Search over biaxial strain in the (0001) plane for a set in-plane stress in CoCu (P3m1)

For CoCu (P3m1), the question is which biaxial strain in the (0001) plane gives an in-plane stress of 5.136 GPa, to within 0.600 GPa. It is answered with PBE calculations in GPAW. The available settings are limited to -1.5, -0.75, +0.75 and +1.5 %.

The first run, at +0.75 %, gives 2.746 GPa. The value so far is too low. Since more stretching needs more tensile stress, the next setting is +1.5 %, which gives 5.208 GPa. With 5.208 GPa at +1.5 %, the target of 5.136 GPa is reached after two runs.